Calculations with PBEsol0 in VASP 6.6.1 are used, one candidate at a time, to find which of 12 crystals that contain antimony has a minimum direct gap of 4.7 eV to within 0.2 eV. Structural relaxation had already been done with PBE, and the calculations use those structures. Each candidate's mean atomic mass is known in advance, as the following table shows.

| candidate | mean atomic mass (u) |
|---|---|
| Al4In2Sb4AsP (P3m1) | 77.5 |
| PbSbPO6 (P312) | 50.7 |
| Al4Ga2Sb4AsP (P3m1) | 70.0 |
| CdSiSbN (P3m1) | 69.1 |
| Ga5Sb2As2P (Cm) | 77.3 |
| Al5Sb2As2P (Cm) | 55.9 |
| AlGaInSb3 (P3m1) | 96.1 |
| AlGa6Sb2As5 (Cm) | 76.0 |
| PbSbAsO6 (P312) | 55.5 |
| KSbN2O8 (R-3) | 26.4 |
| Ta3SbO10 (Amm2) | 58.9 |
| TaSbO5 (Pm) | 54.7 |

As earlier results for crystals that contain antimony show, those with a higher mean atomic mass tend to have a smaller minimum direct gap, which serves as a guide in choosing candidates. With AlGa6Sb2As5 as the first candidate, the result is 1.3 eV. To bring the value up, the next candidate is PbSbPO6, whose mean atomic mass is lower at 50.7 u. The result is 4.8 eV. Here the tolerance is met, and this crystal is the one that was looked for.